Using PET-OMat-S in UPET 0.3.1, we search for the strain along [0001] under uniaxial stress that gives TaWN2 (P3m1) a uniaxial stress of 4.446 GPa, within 0.600 GPa. Only the settings -2, -1, +1 and +2 % were available for the calculations.

At −2 %, the first calculation gives −7.580 GPa. The value so far is too low. Since more stretching needs more tensile stress, the next setting should lie on the side that corrects this, so we try −1 %, which gives −4.159 GPa. The step helped but fell short, so we push on to +1 %. The result is 2.605 GPa. The straight line through the last two points meets the target at roughly +1.5 %. At +2 %, the closest available setting, the result is 4.479 GPa. Since the result now agrees with the target within the tolerance, no further runs are needed.